### Searching over the biaxial strain in the (100) plane for a target density in GeS (Pnma)

We wish to determine the biaxial strain in the (100) plane that brings the density of GeS (Pnma) to 4.264 g/cm³, to within 0.020 g/cm³. The calculations are made in VASP with rev-vdW-DF2. It should be kept in mind that runs are possible at -2.4, -1.2, 0, +1.2 and +2.4 % and at no other settings.

At +2.4 %, the calculated value is 4.026 g/cm³. Our result is too low, and we use what is known to decide the next step. As stretching a crystal usually lowers its density, the appropriate setting is +1.2 %. With it we obtain 4.097 g/cm³. A linear estimate from the last two runs places the target near -1.6 %. The closest setting we can use is -1.2 %, and there the result is 4.259 g/cm³. With this result the target is met within the tolerance. In total the search required three runs.